Finding the strain along [0001] under uniaxial stress that gives AlGa6As5P2 (R3m) the wanted mean nearest-neighbour distance

I searched for the strain along [0001] under uniaxial stress that gave AlGa6As5P2 (R3m) a mean nearest-neighbour distance of 2.396 Å within 0.001 Å, calculating each setting with PBEsol in VASP. Only the settings -2, -1, 0, +1 and +2 % were available for runs, so I could not check anything in between.

At 0 %, the first result was 2.410 Å. The result so far was too high, and stretching a crystal usually moves its atoms apart. That pointed to -1 % as the next setting, which gave 2.404 Å.

From a linear estimate based on the last two runs, the target lay at about -2.3 %. I used -2 %, the nearest setting available, and got 2.396 Å. That was within the tolerance of the target, so the search stopped there.